Finding a crystal with a chosen band gap among crystals that contain gallium

Which of 13 crystals that contain gallium has a band gap of 3.0 eV, within 0.1 eV? To find out, we calculate the band gap of one candidate after another with rSCAN in VASP. The crystal structures used here had been relaxed beforehand with PBE.

The mean atomic mass of each candidate is already known and is listed in the following table.

```
candidate   structure  mean atomic mass (u)
GaIn3O6            R3                    51
AlGa2InO6          Cm                    38
Sc2GaInO6       P-6m2                    37
ZrGa2            Fddd                    77
GaP              R-3m                    50
Al2Ga2SiO8       C2/m                    27
AlGa2InS6          Cm                    47
AlGa3O6            Cm                    33
AlGa2As3         P3m1                    65
AlGaSbP           R3m                    62
Al2Ga6P7N          Pm                    44
AlGa2InSe6         Cm                    76
Ta2Ga3Ag3       P-4m2                   112
```

Earlier results for crystals that contain gallium show that those with a higher mean atomic mass mostly have a smaller band gap. This guides the choice of the next candidate.

1. The first candidate is AlGaSbP, and its band gap comes out as 0.6 eV.
2. To bring the value up, we go to a lower mean atomic mass. The candidate Al2Ga2SiO8, at 27 u, gives 3.8 eV.
3. A straight line through the last two results places the target at a mean atomic mass of about 36 u. The closest remaining candidate is Sc2GaInO6 (37 u), which gives 2.7 eV.
4. Following a straight line through the last two results, the target should lie near a mean atomic mass of 34 u. The closest remaining candidate, AlGa3O6 at 33 u, gives 3.0 eV.

This crystal therefore meets the requirement, which completes the search.